Which of 10 crystals of three elements has a bulk modulus of 16 GPa, within 2 GPa? To find out, the bulk modulus is calculated for one candidate at a time with revPBE+D3(BJ) in SIESTA.

The volume per atom of every candidate is already known from earlier calculations, as the following table shows.

| candidate | structure | volume per atom (Å³) |
|---|---|---|
| Al2CdS4 | spinel | 19.094 |
| In4Sb3P | P-43m | 32.432 |
| Al3AsP2 | P3m1 | 20.784 |
| Mg3Se2S | I-4m2 | 24.858 |
| In3SbP2 | P3m1 | 28.537 |
| In4As3P | P-43m | 27.806 |
| In4AsP3 | P-43m | 26.309 |
| Rb2ICl | P4/mmm | 36.639 |
| ZnSiN2 | R3m | 10.424 |
| In2SeS | P-3m1 | 27.665 |

Earlier results for crystals of three elements show that those with a larger volume per atom mostly have a lower bulk modulus. This trend guides the choice of which candidate to try next.

Taking ZnSiN2 first, we obtain 189 GPa. Being above the target, the result points toward a larger volume per atom, so we calculate In4Sb3P (32.432 Å³) and find 48 GPa. That result is too high, so a crystal with a larger volume per atom comes next: Rb2ICl, whose volume per atom is 36.639 Å³. It gives 16 GPa. Because this result meets the target of 16 GPa within the tolerance, this crystal is the one the search was after.